Among 15 crystals that contain arsenic, the crystal with a Debye temperature of 370.26 K, within 9.00 K, was searched for by calculating candidates individually with PBEsol in VASP. Prior calculations have established the mean nearest-neighbour distance of all the candidates, and we summarise them as follows.

```
candidate       structure  mean nearest-neighbour distance (Å)
Al3As2P              Imm2                               2.4011
Al3InSb2As2          Amm2                               2.5591
Ga3As2N             I-4m2                               2.2430
Ga3InAs4            P-43m                               2.4834
ScGaAsP              P3m1                               2.4330
In4As3N             P-43m                               2.3859
AlIn4As5            I-4m2                               2.5871
Li2Zn2AsP           P-4m2                               2.4859
BeGeAsP        I2_12_12_1                               2.2292
LaScAs2            P4/mmm                               2.8963
Ga3AlAs4            P-43m                               2.4539
Al3Ga3Sb2As3P        P31m                               2.4469
In2CuAsTe2          I-4m2                               2.6001
Zn4InAs3           P4/mmm                               2.6260
Ga4As3P              Amm2                               2.4049
```

Earlier data for crystals that contain arsenic suggest that the mean nearest-neighbour distance and the Debye temperature vary in opposite directions: where the mean nearest-neighbour distance is larger, the Debye temperature is mostly lower. The choice of candidates followed this pattern.

The initial candidate was LaScAs2, whose Debye temperature came out at 322.54 K. With the result below the target, the search moved to Zn4InAs3, whose mean nearest-neighbour distance is smaller at 2.6260 Å, and obtained 178.51 K. Zn4InAs3 did not follow the expected trend and moved the result away from the target. Since the mean nearest-neighbour distance evidently does not account for everything, further candidates were calculated. To raise the value, a candidate with a smaller mean nearest-neighbour distance was selected. Ga3As2N, with 2.2430 Å, gave 367.16 K. As the value lies within the tolerance, this is the crystal sought, found after three runs.